### A search over pressure for a chosen density of TiN (rock salt)

For TiN (rock salt), the question was at which pressure its density would equal 5.547 g/cm³, to within 0.005 g/cm³. Runs with PBEsol in the unnamed code were made to answer it. Runs were possible at 0, 1.5, 3 and 4.5 GPa and at no intermediate or further settings.

The first value obtained, at 0 GPa, was 5.532 g/cm³.
Because pressure raises the density, and the value obtained so far was too low, the appropriate next setting was 1.5 GPa. It gave 5.559 g/cm³.
Although the target of 5.547 g/cm³ fell between the results for the neighbouring settings 0 GPa and 1.5 GPa, both missed it by more than the tolerance. The best of them was 1.5 GPa, which gave 5.559 g/cm³. A linear estimate put the target at about 0.8 GPa.